## Finding the thickness of a film with (11-20) faces that gives AlCuNCl (P3m1) a chosen surface energy

The question here is at which thickness of a film with (11-20) faces the surface energy of AlCuNCl (P3m1) reaches 1.098 J/m², to within 0.001 J/m². We answer it with SevenNet-l3i5+D3(BJ) calculations in SevenNet 0.13.0. The calculations can only be run at the following settings: 4.9, 6.5, 8.1 and 9.7 Å.

Our first calculation is at 9.7 Å. The result is 1.079 J/m². With the starting setting at one extreme and its result too low, the remaining options all lay in one direction. Following that direction, 8.1 Å was run next and gave 1.098 J/m². This result meets the target within the tolerance, so we stopped the search at this point.